We seek the biaxial strain in the (001) plane for which the density of BAs (zinc blende) equals 5.23 g/cm³ within 0.02 g/cm³. The calculations are done with PBE using GPAW 26.7.0. Runs were possible only at the settings -3, -1.5, 0, +1.5 and +3 %.

At 0 %, the calculation yields 5.11 g/cm³. The result so far is too low. It is known that stretching a crystal usually lowers its density. The next run therefore uses -1.5 %. It gives 5.23 g/cm³. The tolerance is met, and the search stops after two runs.